We are looking for an electron affinity of 4.354 eV, within 0.100 eV, among 9 films with (101) faces. The electron affinity is calculated for one crystal at a time, with HSE06 in VASP.

Earlier calculations give the band gap for each candidate, as listed here.

| candidate | crystal structure | film | band gap (eV) |
|---|---|---|---|
| BeO(101) | P4_2/mnm | 4.6 Å | 6.94 |
| GeO2(101) | P4_12_12 | 12.3 Å | 5.12 |
| CaWO4(101) | I4_1/a | 14.2 Å | 5.91 |
| SnO2(101) | rutile | 10.7 Å | 2.27 |
| ZrGeO4(101) | I4_1/a | 4.4 Å | 5.02 |
| SrAlGaS4(101) | P4/nbm | 9.2 Å | 3.61 |
| TiO2(101) | I4_1/amd | 10.5 Å | 4.15 |
| SrB2C2(101) | I4/mcm | 8.9 Å | 1.09 |
| SiO2(101) | rutile | 9.0 Å | 6.13 |

For films with (101) faces, earlier results show the band gap and the electron affinity mostly moving in opposite directions, so a larger band gap suggests a smaller electron affinity. That guides our choice.

First up is SnO2(101), with a result of 6.038 eV. Too high a result points to a larger band gap, and TiO2(101), at 4.15 eV, is calculated next, yielding 4.419 eV. This crystal meets the target, and we have found it after two runs.